### Biaxial strain in the (0001) plane as a means of setting the in-plane stress of SrZrAg2Sn2 (R3m)

The question addressed here is what biaxial strain in the (0001) plane gives SrZrAg2Sn2 (R3m) an in-plane stress of 1.45 GPa, allowing a deviation of 0.20 GPa. It is answered by calculations with AM05 in SIESTA 5.4.2. The setting may take the values -1.6, -0.8, +0.8 and +1.6 % and no others.

Starting at -0.8 %, the calculation returns -1.03 GPa. The result up to this point is too low. Given that more stretching needs more tensile stress, the setting +1.6 % is taken next, and it gives 1.88 GPa.

As -0.8 % and +1.6 % enclose the target, the search continues at +0.8 %, where the value is 0.98 GPa. The target of 1.45 GPa lies between the results for +0.8 % and +1.6 %, which are neighbouring settings, but neither result falls within the tolerance. The closer of the two is +1.6 %, with 1.88 GPa. Linear interpolation between the two results places the target at about +1.22 %.